This search asks which of 10 crystals that contain aluminium has a mean nearest-neighbour distance of 2.664 Å to within 0.030 Å. Candidates are calculated one by one with PBEsol, using Quantum ESPRESSO. We already know the mean atomic mass of all candidates. It is listed here.

```
candidate     structure  mean atomic mass (u)
AlGaIn2P4            Cm                 56.28
La3Al        Cu3Au type                110.93
Al2W3Mo3            R32                111.67
AlIn2SbAs2         Imm2                 88.04
Zr4Al2CN          P-3m1                 55.61
AlNiCuRh           Pmm2                 63.03
TiNb3Al2Ru6       P-3m1                 82.25
MgAlGa3CdO8         R3m                 35.78
ScAl3Ga2N6         P3m1                 29.12
Al2GaAsP2            Cm                 43.43
```

For crystals that contain aluminium, earlier results suggest that the mean atomic mass and the mean nearest-neighbour distance tend to rise together. That helps in choosing which candidate to try.

Our first choice is Al2GaAsP2, with a result of 2.376 Å. Since the value is too low, we move to AlNiCuRh, which has a higher mean atomic mass (63.03 u). The result is 2.526 Å. A linear estimate from the last two results places the target near a mean atomic mass of 81.06 u. The closest remaining candidate is TiNb3Al2Ru6, with 82.25 u. It gives 2.646 Å. This crystal is the one we were looking for.